Goal: a Fermi velocity of 6.013 ×10⁵ m/s for Ru (hcp), within 0.010 ×10⁵ m/s, by varying the biaxial strain in the (10-10) plane. All runs use PBE in VASP 6.6.1. Runs are possible only at 0, +0.75, +1.5 and +2.25 %.

A first run at +1.5 % yields 6.103 ×10⁵ m/s. To find the direction from a result that is too high, a second run is made at +2.25 %, giving 6.010 ×10⁵ m/s. The run at +2.25 % gives 6.010 ×10⁵ m/s, which meets the target of 6.013 ×10⁵ m/s. The search took two runs.